We look for a crystal with a minimum direct gap of 2.84 eV, allowing 0.10 eV. There are 14 candidates, all crystals that contain tin. The calculations use rSCAN in GPAW 26.7.0, one candidate at a time. Relaxation of the structures was done earlier, with r2SCAN.

Known values of the mean atomic mass for all candidates:

| candidate | structure | mean atomic mass (u) |
|---|---|---|
| SnO2 | C222_1 | 50.2 |
| KSnSb | P6_3mc | 93.2 |
| WSnO5 | Pm | 54.6 |
| KBaNbSnO6 | F-43m | 48.4 |
| SnC | wurtzite | 65.4 |
| K2SnBiAsS6 | P3 | 61.2 |
| Cu2ZnSnS4 | Pmn2_1 | 54.9 |
| SnS2 | Fd-3m | 60.9 |
| SnO2 | Pccn | 50.2 |
| Si3Ge4Sn | Cm | 61.7 |
| Cu2ZnSnS4 | I-4 | 54.9 |
| TiSnO3 | Amm2 | 42.9 |
| Sr2SnPbO6 | Fm-3m | 59.7 |
| KSnP | P6_3mc | 62.9 |

Earlier results for crystals that contain tin help here. In these, the minimum direct gap is mostly smaller when the mean atomic mass is higher.

Start with K2SnBiAsS6. The result is 1.79 eV. The value is too low. A lower mean atomic mass should help, so we try KBaNbSnO6 (48.4 u). It gives 3.79 eV. Draw a straight line through the last two results. It meets the target at a mean atomic mass of about 54.5 u. So we try WSnO5, whose mean atomic mass is 54.6 u. It gives 1.25 eV. Too low. Next is SnO2 (C222_1), whose mean atomic mass is lower (50.2 u). The result is 2.80 eV. So this is the crystal we wanted. It meets 2.84 eV.